Screening crystals that contain germanium for a target volume per atom

Among 13 crystals that contain germanium, a crystal with a volume per atom of 16.381 Å³, within 0.300 Å³, is sought. Each candidate is calculated in turn with PBEsol using Quantum ESPRESSO. The table below gives the known mean atomic mass of each candidate.

```
candidate             mean atomic mass (u)
Si4Ge (C2)                           36.99
LiAg5Ge2 (Pm)                        86.44
Ti3Co2NiSi2Ge (Pm)                   49.88
Ti3VSi2Ge2 (Pm)                      49.50
TiMoGe (P3m1)                        72.15
PdPt5SiGe2 (Amm2)                   139.46
HfSi4GeN8 (F-43m)                    33.97
Co3MoSi3Ge (R3)                      53.70
Ga8GeSnO16 (P-1)                     38.66
GeC5 (P3m1)                          22.11
ScAlGeO (R-3m)                       40.14
HfGeS (P4/nmm)                       94.39
HfTi2TaSi4Ge4 (C222)                 71.50
```

Among crystals that contain germanium, those with a higher mean atomic mass have mostly had a larger volume per atom in earlier results, and the search uses this as a guide.

The first candidate is Ti3VSi2Ge2, with a calculated volume per atom of 14.636 Å³. Too low. Moving to a higher mean atomic mass, the next candidate is HfTi2TaSi4Ge4 (71.50 u), with a result of 15.229 Å³. The result is too low. The next candidate, LiAg5Ge2, has a higher mean atomic mass (86.44 u) and gives 16.175 Å³. This matches the target within the tolerance, so this crystal is the one sought.